A search through crystals that contain antimony for a wanted value of maximum zone-centre phonon frequency without LO shift

Among 15 crystals that contain antimony, one with a maximum zone-centre phonon frequency without LO shift of 328.23 cm⁻¹, within 10.00 cm⁻¹, is to be found. Candidates are calculated one by one with PET-OMAD-S in UPET 0.3.1.

The following table gives the known mean atomic mass of each candidate.

```
candidate,structure,mean atomic mass (u)
Cs2AgSbCl6,Fm-3m,71
Ga3InSb3As,R3m,96
Al3B3SbN5,Amm2,25
In5Sb2P3,Imm2,91
Al3Ga3Sb5P,P3m1,77
AlIn3SbAs3,Pmm2,90
In5SbAs4,Imm2,100
Al2B2Sb3As,R3m,64
Li2MgSb,P4/mmm,40
Li2PtSb,F-43m,83
Al2In2SbP3,Cmm2,62
LiZnSb,P4/nmm,65
VSbTe4,Pmn2_1,114
Ga2SbAs,P-4m2,84
Ga2In3Sb3As2,R3m,100
```

We can be guided by a trend seen before in crystals that contain antimony: those with a higher mean atomic mass mostly have a lower maximum zone-centre phonon frequency without LO shift.

1. Our first choice is VSbTe4, which gives 257.59 cm⁻¹.
2. We are below the target, so we move to In5SbAs4, with a lower mean atomic mass of 100 u. Its result is 216.83 cm⁻¹.
3. This goes against our rule of thumb: In5SbAs4 lies further from the target. Clearly the mean atomic mass does not decide everything, and the search goes on. We are below the target, so we move to AlIn3SbAs3, with a lower mean atomic mass of 90 u. Its result is 321.11 cm⁻¹.

The result fits the target of 328.23 cm⁻¹, so this is the crystal we wanted. In all, the search took three runs.